Search for the pressure that yields a specified minimum direct gap in ZrHfC2O8 (I-4m2)

For ZrHfC2O8 (I-4m2), the pressure is sought at which a minimum direct gap of 4.706 eV is obtained, with a tolerance of 0.007 eV. All runs were carried out with PBE in SIESTA 5.4.2. The geometries were not relaxed in these calculations but had been optimized earlier with PBEsol. Only the settings 0, 1.5, 3 and 6 GPa could be sampled in the runs.

The initial run is performed at 1.5 GPa and gives 4.600 eV.

As the value is too low and one run gives no indication of the direction to take, the calculation is repeated at 0 GPa, yielding 4.562 eV.

Assuming a linear dependence between the last two points, the target would be reached at about 5.7 GPa. At 6 GPa, the nearest setting available, 4.707 eV is obtained.

This is within the tolerance of the target, 4.706 eV, and the search was ended after three runs.